### Tin-doped crystals: selection of a candidate by maximum gap near the Fermi level

Among 11 tin-doped crystals, one with a maximum gap near the Fermi level within 0.1 eV of 4.0 eV is sought. Calculations are performed with PBEsol in VASP 6.6.1 for a single candidate at a time. For each candidate, the distance to the site's neighbours is available from earlier calculations. The values are as follows.

| candidate | crystal structure | defect | mean distance to neighbours (Å) |
|---|---|---|---|
| AlP | wurtzite | Sn-doped, cell of 36 atoms | 2.539 |
| Al2GaP3 | P3m1 | Sn-doped, cell of 24 atoms | 2.524 |
| BaAl2Si2O8 | P-3 | Sn-doped, cell of 39 atoms | 1.930 |
| GaAlAs2 | P-4m2 | Sn-doped, cell of 32 atoms | 2.649 |
| MgAlInO4 | R3m | Sn-doped, cell of 28 atoms | 2.066 |
| Na3SbO4 | P-43n | Sn-doped, cell of 32 atoms | 1.972 |
| LiAlS2 | R3m | Sn-doped, cell of 28 atoms | 2.638 |
| Ga4GeO8 | C2/m | Sn-doped, cell of 26 atoms | 2.093 |
| Al4SbAs2P | P3m1 | Sn-doped, cell of 32 atoms | 2.591 |
| CsRbSiAs2 | Ima2 | Sn-doped, cell of 30 atoms | 2.612 |
| Sc2Sb2Te5Se | Cm | Sn-doped, cell of 30 atoms | 3.285 |

In earlier results for tin-doped crystals, the crystals with a larger distance to the site's neighbours mostly have a smaller maximum gap near the Fermi level. The search makes use of this. For Sn-doped Al4SbAs2P, the first candidate, the maximum gap near the Fermi level comes out as 0.4 eV. The value is below the target. A smaller distance to the site's neighbours is therefore sought, and Sn-doped BaAl2Si2O8 (1.930 Å) is calculated next, giving 4.0 eV. It is thus the crystal that was sought, and the search ends here.